### A crystal with a chosen maximum zone-centre phonon frequency without LO shift among crystals of space group P4/mmm

Which of 12 crystals of space group P4/mmm has a maximum zone-centre phonon frequency without LO shift of 609.24 cm⁻¹, within 40.00 cm⁻¹? The maximum zone-centre phonon frequency without LO shift was calculated with SevenNet-l3i5 in SevenNet 0.13.0, one candidate at a time. Below, each candidate is listed with its mean nearest-neighbour distance as found in earlier calculations.

| candidate | mean nearest-neighbour distance (Å) |
|---|---|
| BaZn4Si3 | 2.66 |
| SrSiB12 | 1.87 |
| CuAgCl2 | 2.70 |
| CaYAsS | 2.89 |
| Mg2ZnCdSe4 | 2.78 |
| TiMnHg2O6 | 2.09 |
| Cd3BN3 | 1.92 |
| Rb2Sn2O5 | 2.25 |
| CsZr2InO6 | 2.25 |
| TiNbPb2O6 | 2.16 |
| TiGe3O6 | 2.03 |
| KLaHf2Se6 | 2.80 |

For crystals of space group P4/mmm, previous calculations suggest a simple rule: where the mean nearest-neighbour distance is larger, the maximum zone-centre phonon frequency without LO shift is mostly lower. The next candidate is picked accordingly. The search begins with TiNbPb2O6, which gives 547.11 cm⁻¹. The result lies below the target. We therefore moved to a smaller mean nearest-neighbour distance and tried TiMnHg2O6 (2.09 Å), which gives 634.30 cm⁻¹. This crystal meets the target of 609.24 cm⁻¹ and is the one we wanted. The search took two runs.